### Finding the crystal among crystals of four elements with the wanted effective hole mass

The aim here is to find, among 12 crystals of four elements, one with an effective hole mass of 1.343 mₑ to within 0.060 mₑ. Each candidate gets its own PBE calculation in CP2K 2026.2, one after the other.

We already have the band gap for all candidates from earlier work, as follows.

| candidate | band gap (eV) |
|---|---|
| HfCd2SnO6 (R3) | 1.810 |
| Ba2SrTi3O9 (Amm2) | 2.233 |
| MgZn2Cd2O5 (R3m) | 0.305 |
| Na2Nb2S3O3 (R3) | 1.093 |
| RbKLa2S4 (C2/m) | 2.501 |
| LuAl2BiO6 (R3) | 2.795 |
| WSi2PbO8 (Pm) | 0.615 |
| SiGeS3O (P1) | 2.514 |
| CsPbI2Cl (P4/mmm) | 1.469 |
| Ge3SnSe2S2 (Imm2) | 0.419 |
| AlGaBi2O6 (R3) | 2.745 |
| Li2Al2Se3S (Pm) | 1.005 |

In earlier results for crystals of four elements, those with a larger band gap have tended to show a larger effective hole mass, and we use that to choose the next candidate. Starting with Ge3SnSe2S2, we get an effective hole mass of 0.140 mₑ. That is too low, so we moved to a crystal with a larger band gap: Ba2SrTi3O9, at 2.233 eV. It gives 1.324 mₑ. With that, we have found the crystal we wanted, and no further candidates need checking.